Which of these 14 crystals of space group I4mm that contain nitrogen has a longitudinal speed of sound of 8.131 km/s, within 0.100 km/s? Each candidate is calculated in turn, with PBEsol in VASP.

The mean atomic mass is known for all of them. It is listed below.

| candidate | mean atomic mass (u) |
|---|---|
| HfTiN2O | 54 |
| Sc3Al3InN7 | 31 |
| Ti2NbC2N | 38 |
| Ti2NbCN2 | 38 |
| ZrHfN2O | 63 |
| LuScInN3 | 63 |
| LaScInN3 | 57 |
| ScAlGaN3 | 31 |
| ZrHf2CN2 | 81 |
| ZrTiNbN3 | 46 |
| ZrHf2C2N | 81 |
| ZrTiVN3 | 39 |
| HfTi2N2O | 53 |
| Hf2MoC2N | 82 |

Earlier data on crystals of space group I4mm that contain nitrogen help here. Those with a higher mean atomic mass tend to have a lower longitudinal speed of sound. So the mean atomic mass points to the next candidate.

1. For Sc3Al3InN7, the first candidate, the calculation gives 9.186 km/s.
2. Since the result is too high, the next candidate has a higher mean atomic mass. This is ZrTiNbN3, with 46 u. Its result: 8.342 km/s.
3. Draw a straight line through the last two results. The target falls at a mean atomic mass of roughly 50 u. Next: HfTi2N2O, with 53 u. It gives 7.160 km/s.

After three runs, no crystal was found. The wanted crystal should have a mean atomic mass from 46 u to 53 u. This follows from the results and from the rule that guided the search. None of the remaining candidates falls in that window. The nearest value came from ZrTiNbN3: 8.342 km/s.